Question: which of 11 crystals of space group P6/mmm that contain boron has a density of 8.3 g/cm³, within 0.4 g/cm³? We calculate the density with PBEsol in VASP 6.6.1, one candidate at a time.

Each candidate with its mean atomic mass, which we already have:

| candidate | mean atomic mass (u) |
|---|---|
| LaRu3B2 | 77.29 |
| YCo3B2 | 47.89 |
| ZrCr3B2 | 44.81 |
| LaRh3B2 | 78.21 |
| YZr3B8 | 37.42 |
| Mg2AlB6 | 15.61 |
| LaYRu6B4 | 73.12 |
| LuRu3B2 | 83.30 |
| YIr3B2 | 114.53 |
| CeIr3B2 | 123.07 |
| Y3ScB8 | 33.18 |

The choice is guided by earlier results for crystals of space group P6/mmm that contain boron, in which a higher mean atomic mass mostly meant a higher density. The first crystal calculated is ZrCr3B2. Result: 6.7 g/cm³. The value falls short. A higher mean atomic mass should help, so YCo3B2, at 47.89 u. It gives 7.6 g/cm³. Since that is too low, we pick a crystal with a higher mean atomic mass, namely LaYRu6B4 at 73.12 u. It gives 9.3 g/cm³. So this is where the search stops. Going by the results so far and the rule we used to pick candidates, the crystal we want should have a mean atomic mass between 47.89 u and 73.12 u. None of the untried candidates falls in that range. The closest we got was YCo3B2's, at 7.6 g/cm³.